### Crystals of space group I-42m: locating a target refractive index

Problem: find one of 10 crystals of space group I-42m with a refractive index of 2.5, allowing 0.1. Calculations use r2SCAN in the unnamed plane-wave code, one candidate at a time.

The band gap of each candidate is known from earlier calculations and is listed below.

```json
[
  {"candidate": "HfZnCu2S4", "band gap (eV)": 1.472},
  {"candidate": "BeCd3S4", "band gap (eV)": 2.147},
  {"candidate": "MgCu2SiS4", "band gap (eV)": 2.121},
  {"candidate": "BeAl2SiAs4", "band gap (eV)": 1.509},
  {"candidate": "Na3NbO8", "band gap (eV)": 3.245},
  {"candidate": "K3NbO8", "band gap (eV)": 3.296},
  {"candidate": "SrLi2SnS4", "band gap (eV)": 2.980},
  {"candidate": "Mg2InAgS4", "band gap (eV)": 2.220},
  {"candidate": "Cs3NbO8", "band gap (eV)": 3.377},
  {"candidate": "Rb3NbO8", "band gap (eV)": 3.329}
]
```

The choice is guided by a trend seen in earlier results for crystals of space group I-42m: a larger band gap mostly comes with a lower refractive index.

1. The first candidate is SrLi2SnS4. Its refractive index comes out as 2.2.
2. This is too low, so a crystal with a smaller band gap is tried next: BeCd3S4, whose band gap is 2.147 eV. It gives 2.3.
3. The result is below target, so a smaller band gap is called for. MgCu2SiS4 has 2.121 eV and comes out at 2.5.

The search therefore ends with this crystal.